Crystals that contain caesium: search for a crystal with the required volume per atom

The objective was a volume per atom of 39.188 Å³, within 1.000 Å³, from one of 13 crystals that contain caesium. Candidates were calculated one after another in VASP 6.6.1 with PBE. The mean atomic mass of each candidate was already known and is listed below.

\begin{tabular}{lrr}
\hline
candidate & structure & mean atomic mass (u) \\
\hline
Cs2TlBiCl6 & Fm-3m & 89 \\
CsAgH4SO5 & Cm & 30 \\
Cs2PdCl4 & P4/mmm & 73 \\
CsBiF6 & R-3 & 57 \\
CsRbGeF6 & P3m1 & 45 \\
Cs4RbBr2F3 & P4/mmm & 83 \\
CsTlI2 & P4/mmm & 148 \\
Cs2WCl6 & Fm-3m & 74 \\
Cs4In3TlI8 & P-3m1 & 131 \\
CsCaIBr2 & P4/mmm & 92 \\
Cs2CrAgCl6 & P-3m1 & 64 \\
CsAgF2 & P4/mmm & 70 \\
CsDyMnSe3 & Cmcm & 98 \\
\hline
\end{tabular}

Previous results for crystals that contain caesium had shown that a higher mean atomic mass was mostly accompanied by a larger volume per atom, and the next pick was based on this.

Run one was done for CsTlI2 and gave 44.784 Å³. To bring the value down, a lower mean atomic mass was needed. Cs4In3TlI8, at 131 u, was calculated and returned 52.002 Å³. With Cs4In3TlI8, the value moved away from the target even though the mean atomic mass suggested otherwise. The search continued with this in mind. Since the value exceeded the target, CsCaIBr2 was chosen for its lower mean atomic mass of 92 u. The result was 41.720 Å³. Drawing a straight line through the last two points gave a mean atomic mass of about 82 u. Cs4RbBr2F3, with 83 u, was nearest among those left and yielded 30.982 Å³. The last two results, joined by a straight line, indicated a mean atomic mass of roughly 90 u. The next candidate was Cs2TlBiCl6 (89 u), giving 38.800 Å³. This crystal fulfilled the target, 39.188 Å³, and the search ended after five runs.